Control of the strain normal to the plane of Al3Ga2As5 (I-4m2) by the biaxial strain in the (001) plane

We ask at which biaxial strain in the (001) plane the strain normal to the plane of Al3Ga2As5 (I-4m2) reaches 0.8 % within 0.1 %, and answer this with PBE calculations in VASP 6.6.1. We compute this quantity only at -1.6, -0.8, +0.8 and +1.6 %.

At +1.6 %, the calculation yields -1.5 %. The value so far is too low. Since a crystal that is stretched in a plane usually gets thinner across it, the next run uses +0.8 %, which gives -0.7 %. Drawing a straight line through the two latest results places the target at about -0.70 %. At the nearest setting, -0.8 %, we find 0.7 %. With this value inside the tolerance around the target of 0.8 %, the search concludes.